Goal for La3Mn3Al2C2 (P-4m2): find the pressure that gives a volume per atom of 16.435 Å³, to within 0.100 Å³. Runs are done in Quantum ESPRESSO at the PBEsol level. Calculations are limited to 0, 4, 8 and 12 GPa.

At 0 GPa the result is 19.140 Å³. Pressure lowers the volume per atom. With the value too high, that points to 4 GPa as the next setting. Result: 18.011 Å³. Straight-line estimate: 9.6 GPa. The run at 8 GPa, nearest to it, yields 17.173 Å³. A straight line through the last two runs reaches the target at about 11.5 GPa. The nearest available setting is 12 GPa, which gives 16.503 Å³. Close enough to 16.435 Å³. Stopped after four runs.